### On the pressure required for a given density in Rb (bcc)

This page records a search for the pressure that brings the density of Rb (bcc) to 2.567 g/cm³ (tolerance 0.080 g/cm³), using PBEsol as implemented in the unnamed plane-wave code. The available settings are limited to 0, 1.5, 3, 4.5 and 6 GPa.

At 0 GPa, the initial calculation yields 1.647 g/cm³. The result up to this point is too low. Given that pressure raises the density, the setting 3 GPa is taken next, and it gives 2.581 g/cm³. This agrees with the target of 2.567 g/cm³ within the tolerance, and the search ends after two runs. By interpolation between the calculated points, the value 2.567 g/cm³ corresponds to approximately 2.96 GPa.